The aim is to find the pressure at which the change in volume per atom of RuO4 (C2/c) equals −18.61 % to within 0.50 %. I use r2SCAN+rVV10 calculations carried out with VASP 6.6.1. The settings available to me were 2, 4, 6 and 8 GPa, and I have no results in between.

At 4 GPa, the first calculation yields −12.41 %. Since the result is too high and one run does not indicate the direction, I add a run at 2 GPa, which gives −7.73 %.

The last two runs, joined by a straight line, put the target at roughly 6.6 GPa. At 6 GPa, the nearest available setting, I find −15.82 %. A straight line through the last two runs reaches the target at about 7.4 GPa. The nearest available setting is 8 GPa, which gives −18.47 %. This is close enough to −18.61 % to meet the tolerance, and I stopped there.